## Target volume per atom among crystals that contain aluminium

The search covers 10 crystals that contain aluminium, with a target volume per atom of 11.9 Å³ and a tolerance of 0.6 Å³. The volume per atom of one candidate at a time is calculated with PBE in the unnamed code. Known values of mean atomic mass for all candidates are given below.

| candidate | structure | mean atomic mass (u) |
|---|---|---|
| Al2Ga3Sb2As3 | R3m | 73.1 |
| Mg2TaAlO6 | Fm-3m | 35.3 |
| Al2In2Sb3As | Imm2 | 90.5 |
| Al2Se3 | P6_1 | 58.2 |
| Sc3AlN4 | I4/mmm | 27.2 |
| Al2Ga2Sb3As | Fmm2 | 79.2 |
| Al2CuB6 | R-3m | 20.3 |
| ScAlIn2N4 | Pmmm | 44.7 |
| Sc3Al2N5 | Immm | 25.9 |
| AlGaCo2Ag2O6 | Pmm2 | 43.9 |

As a guide, earlier data on crystals that contain aluminium show that the volume per atom is mostly larger for those whose mean atomic mass is higher. The search starts with Al2In2Sb3As, which gives 25.6 Å³. This is above the target, so the next candidate has a lower mean atomic mass: ScAlIn2N4, with a mean atomic mass of 44.7 u. It gives 11.6 Å³. The search ends here, since this crystal meets the target within the tolerance.